The task is to find the pressure that brings the density of Sr2TiSnO6 (Fm-3m) to 6.04 g/cm³, within 0.02 g/cm³. Each run is a rigid-ion Morse calculation in LAMMPS. Only the settings 0, 5, 10 and 15 GPa are open to us.

The first run, at 0 GPa, gives 5.71 g/cm³. At this point the value is too low. A known fact helps here: pressure raises the density. It points the search toward 5 GPa. The value for 5 GPa is 5.88 g/cm³. By a linear estimate, the target lies at about 9.7 GPa. The nearest setting available is 10 GPa, which yields 6.03 g/cm³. This falls within the tolerance. No further runs are needed.